The question here is which of 14 crystals that contain hafnium has a formation energy of −1.845 eV/atom to within 0.050 eV/atom. We calculate the formation energy candidate by candidate with PBE+D3(BJ), using VASP 6.6.1.

For reference, the table below lists the mean nearest-neighbour distance of each candidate, taken from earlier calculations.

```
candidate            mean nearest-neighbour distance (Å)
Hf2VTe3Se3 (P3m1)                                  2.674
Hf2SnS6 (P-3m1)                                    2.550
ZrHf3P4I4 (P3m1)                                   2.676
ZrHf2TiCl16 (P1)                                   2.351
Hf3V2Te2Se8 (P3m1)                                 2.626
HfTe2 (P6_3mc)                                     2.871
HfTiBrN2Cl (Pm)                                    2.211
HfW3Te2Se6 (Pmm2)                                  2.598
ZrHf2SeS5 (Cm)                                     2.547
ZrHf2TiCl12 (P-31m)                                2.492
HfPI (P3m1)                                        2.675
HfNbSnS6 (P3m1)                                    2.526
ZrHf3Se8 (P2/m)                                    2.667
HfVPtTe6 (P3m1)                                    2.756
```

Earlier work on crystals that contain hafnium shows that their mean nearest-neighbour distance and formation energy mostly rise together: a larger mean nearest-neighbour distance tends to mean a higher formation energy. This informs our choice. Calculating Hf3V2Te2Se8 first, we find a formation energy of −0.914 eV/atom. This is too high, so we turn to a crystal with a smaller mean nearest-neighbour distance: ZrHf2TiCl16, whose mean nearest-neighbour distance is 2.351 Å. It gives −1.868 eV/atom. This is within the tolerance of the target value, so this crystal is the one we were looking for, found after two runs.